**Finding the biaxial strain in the (001) plane that gives Cs3RbCl4 (Cmmm) a target band gap**

This search looks for the biaxial strain in the (001) plane that brings the band gap of Cs3RbCl4 (Cmmm) to 5.03 eV within 0.01 eV, using SIESTA 5.4.2 with RPBE. Structure relaxation was done in an earlier step, using PBE. The settings available for a run are -1, 0, +1 and +2 %, and nothing in between.

The first run, at 0 %, gives 5.25 eV. That is too high, and one run does not tell us which way to go, so we try −1 % next. It gives 5.30 eV.

We reverse the direction of the search and run at +1 %. There the value is 5.14 eV. A straight line through the last two runs reaches the target at about +2.4 %. The nearest available setting is +2 %, which gives 5.03 eV. This meets the target within the tolerance. The search took four runs in total.